## Selection of a crystal from crystals that contain potassium by its linear thermal expansion coefficient at 300 K

A crystal with a linear thermal expansion coefficient at 300 K of 14.8 ×10⁻⁶/K, to within 0.8 ×10⁻⁶/K, is to be found among 12 crystals that contain potassium. Each candidate is calculated in turn with PBEsol in VASP 6.6.1.

Values of the shear modulus from earlier calculations are given below for all candidates.

```
candidate,structure,shear modulus (GPa)
KNbS2,P6_3/mmc,50.1
K4CdP2,R-3m,8.8
KSnAs,P6_3mc,17.0
KZnAs,P6_3/mmc,25.0
KInSe2,I4/mcm,13.7
K2MgZnF6,Fm-3m,41.1
KI,rock salt,6.1
K2AgP,Cmcm,12.8
KYO2,R-3m,54.0
K4Mg4Sb3P,I4mm,15.8
KYS2,R-3m,30.0
K2Li2TeS,Imma,13.7
```

The choice was guided by earlier results for crystals that contain potassium, in which the linear thermal expansion coefficient at 300 K is mostly smaller where the shear modulus is higher.

The search begins with KZnAs, which gives 20.7 ×10⁻⁶/K.

The last value lies above the target. Moving to a higher shear modulus, KYS2 (30.0 GPa) is calculated, and 15.0 ×10⁻⁶/K is obtained.

The target 14.8 ×10⁻⁶/K is thereby met, so this crystal was taken as the one looked for.